The question here is at which strain along [001] under uniaxial stress the volume per atom of TaNbAs2P2 (Cm) reaches 17.564 Å³, within 0.005 Å³. We answer it with SevenNet-0 calculations in SevenNet 0.13.0. Only the settings 0, +1, +2 and +3 % were available for the runs.

Starting at +3 %, we obtain 17.602 Å³.

Because stretching a crystal usually gives it more volume, a result that is too high tells us which side of the range to try next. We therefore choose +1 % and obtain 17.533 Å³.

Based on a linear estimate through the last two runs, the target should lie at about +1.9 %. At +2 %, the nearest available setting, the result is 17.565 Å³.

Since this matches the target of 17.564 Å³ within the tolerance, no further runs are needed.